We want to find the share of Se replaced by S that brings the band gap of W3TeSe5 (single layer) to 1.641 eV, within 0.009 eV. The band gap is calculated with r2SCAN, using GPAW. Runs are possible at 0, 40, 60, 80 and 100 % and at no other setting.

Starting at 60 %, the calculation gives 1.701 eV. That is above the target, but one point does not tell which way to go. A run at 40 % gives 1.638 eV. That result is close enough to 1.641 eV, and the search stops. By interpolation between the runs, the setting for exactly 1.641 eV is about 41.0 %.